The task was to set the share of Si replaced by Al so that Si3C (P-4m2) had a lattice parameter c of 5.379 Å, within 0.060 Å. Calculations with PBE in VASP 6.6.1 answered it. We could run the calculations at 0, 4.17, 8.33 and 16.67 % and at no other settings.

We started at 4.17 %. The result was 5.135 Å. The value lay below the target. One run could not tell us which way to move. At 8.33 %, we got 5.214 Å. We drew a straight line through the last two results. It hit the target near 17.0 %. We ran the closest setting, 16.67 %, and got 5.498 Å. Results for the neighbouring settings 8.33 % and 16.67 % bracketed the target of 5.379 Å. Neither was close enough. The best was 16.67 %, with 5.498 Å. A straight line between the two results hit the target at about 13.2 %. No setting was found.